The question is which of 13 films with (110) faces has a work function of 4.681 eV, within 0.030 eV. The work function is calculated for one candidate at a time with r2SCAN in VASP 6.6.1.

For each candidate, the table below gives the mean nearest-neighbour distance obtained in previous calculations.

| candidate | crystal structure | film | mean nearest-neighbour distance (Å) |
|---|---|---|---|
| TiAlCoCu(110) | Pmm2 | 6.5 Å | 2.3970 |
| NbAlCo2(110) | P4/mmm | 7.8 Å | 2.4786 |
| TiNbAl2Ru(110) | I4mm | 6.5 Å | 2.5885 |
| NbAlNi2(110) | Heusler | 8.4 Å | 2.4657 |
| Al4Cu(110) | I4/mmm | 8.0 Å | 2.6336 |
| SrB6(110) | Pm-3m | 14.8 Å | 1.8809 |
| TiTaSi2Ge2(110) | F222 | 6.3 Å | 2.4630 |
| ScInAu2(110) | Heusler | 9.5 Å | 2.8861 |
| CoNiSiGe(110) | Pmm2 | 8.9 Å | 2.3160 |
| BSi2As(110) | I-42d | 7.2 Å | 2.0397 |
| LiHg(110) | CsCl type | 9.2 Å | 2.8222 |
| Si3C(110) | Imm2 | 12.9 Å | 1.8872 |
| TaC(110) | zinc blende | 13.6 Å | 2.0537 |

The selection relies on a trend found earlier for films with (110) faces: a larger mean nearest-neighbour distance mostly accompanies a smaller work function. The search begins with TiAlCoCu(110). Its work function is 4.447 eV. The result falls short of the target. The next candidate is therefore TaC(110), whose mean nearest-neighbour distance is smaller at 2.0537 Å. Its result is 4.089 eV. The rule of thumb fails for TaC(110), whose result moved away from the target. Factors other than the mean nearest-neighbour distance evidently contribute, and further candidates are examined. Being below the target, the result points to a crystal with a smaller mean nearest-neighbour distance. For SrB6(110), with 1.8809 Å, the calculation gives 4.883 eV. By a linear estimate, the target corresponds to a mean nearest-neighbour distance of about 1.9249 Å. The candidate nearest to this, Si3C(110) at 1.8872 Å, yields 4.652 eV. With this result the search among the crystals is complete, after four runs.